At which strain along [100] under uniaxial stress does the density of VWSi4 (Cmmm) come to 7.449 g/cm³, give or take 0.005 g/cm³? We answer this with PET-OMAD-S runs in UPET. The available settings are limited to -1, -0.5, 0, +0.5 and +1 %, and the answer must be sought among these.

We started at 0 % and got 7.399 g/cm³.

-1 % is the next setting to try, since the current value is too low and stretching a crystal usually lowers its density. It comes out at 7.452 g/cm³.

That is within the tolerance, so the search stops here after two runs.